The question here is what pressure brings the Drude plasma energy of Na (bcc) to 6.98 eV, to within 0.06 eV. Calculations with WC in SIESTA answer it. The runs are limited to the following settings: 0, 2, 4 and 8 GPa.

At 0 GPa the result is 6.18 eV. First run: an extreme setting, and the value is too low. There is nothing further out in that direction, so the search moves the other way. 4 GPa gives 6.97 eV. That meets the target of 6.98 eV within the tolerance. The search is finished.